Calculations with PBEsol in Quantum ESPRESSO 7.5 are used to find, among 10 crystals with the half-Heusler structure that contain cobalt, a crystal whose elastic constant C11 equals 173 GPa to within 7 GPa. Only one candidate is calculated at a time. The formation energy of each candidate, known from earlier calculations, is listed in the following table.

```
candidate,formation energy (eV/atom)
CoMoSi,-0.2351
HfCoSi,-0.6059
ZrCoAs,-0.9333
AlCoCu,0.2553
ZrCoP,-1.0572
CoSiGe,-0.3328
ZnAlCo,0.0192
VCoSi,-0.5944
TiCoSb,-0.6953
ZrCoSb,-0.8127
```

Among crystals with the half-Heusler structure that contain cobalt, earlier results indicate that the elastic constant C11 is mostly lower where the formation energy is higher. This trend was used in selecting candidates. The first candidate is TiCoSb, for which an elastic constant C11 of 289 GPa is obtained. A crystal with a higher formation energy is required because the result lies above the target. ZnAlCo, with a formation energy of 0.0192 eV/atom, is calculated next and gives 174 GPa. As this value lies within the tolerance of the target, the search among the crystals was concluded with this candidate.